Finding a target change in volume per atom among point defects in crystals that contain selenium

I tried to identify which of 12 point defects in crystals that contain selenium has a change in volume per atom matching −3.50 % within 0.09 %. For this I ran rev-vdW-DF2 calculations in VASP, one candidate at a time. Earlier calculations give the distance to the site's neighbours for every candidate. I list them below.

```json
[
  {"candidate": "TaMoSe3S", "crystal structure": "P3m1", "defect": "N-doped, cell of 24 atoms", "mean distance to neighbours (Å)": 2.016},
  {"candidate": "W4TeSe4S3", "crystal structure": "P3m1", "defect": "As-doped, cell of 36 atoms", "mean distance to neighbours (Å)": 2.549},
  {"candidate": "ZrWSeS3", "crystal structure": "P3m1", "defect": "Re-doped, cell of 24 atoms", "mean distance to neighbours (Å)": 2.445},
  {"candidate": "TaWSeS3", "crystal structure": "P3m1", "defect": "As-doped, cell of 24 atoms", "mean distance to neighbours (Å)": 2.573},
  {"candidate": "VSnSe2S2", "crystal structure": "P-3m1", "defect": "Sb-doped, cell of 24 atoms", "mean distance to neighbours (Å)": 2.613},
  {"candidate": "ZrTiSeS3", "crystal structure": "P3m1", "defect": "V-doped, cell of 24 atoms", "mean distance to neighbours (Å)": 2.408},
  {"candidate": "Mo2Te2SeS", "crystal structure": "P3m1", "defect": "Ta-doped, cell of 24 atoms", "mean distance to neighbours (Å)": 2.615},
  {"candidate": "HfTaSnSe6", "crystal structure": "P3m1", "defect": "Al-doped, cell of 36 atoms", "mean distance to neighbours (Å)": 2.574},
  {"candidate": "WMo3Te6Se2", "crystal structure": "Pmm2", "defect": "Fe-doped, cell of 24 atoms", "mean distance to neighbours (Å)": 2.646},
  {"candidate": "WMoTeSe3", "crystal structure": "P3m1", "defect": "16.7% Sb", "mean distance to neighbours (Å)": 2.793},
  {"candidate": "WSe2", "crystal structure": "P6_3/mmc", "defect": "As-doped, cell of 24 atoms", "mean distance to neighbours (Å)": 2.538},
  {"candidate": "W4TeSe7", "crystal structure": "P3m1", "defect": "P-doped, cell of 36 atoms", "mean distance to neighbours (Å)": 2.428}
]
```

Since earlier results for point defects in crystals that contain selenium show that a larger distance to the site's neighbours mostly means a larger change in volume per atom, I used the distance to the site's neighbours to decide where to look next.

1. For Sb-doped VSnSe2S2, the first candidate, I got a change in volume per atom of 0.55 %.
2. To bring the result down, I went to V-doped ZrTiSeS3, which has a smaller distance to the site's neighbours (2.408 Å). Its result was −3.54 %.

That meets the target of −3.50 % within the tolerance, so this is the crystal I wanted, found after two runs.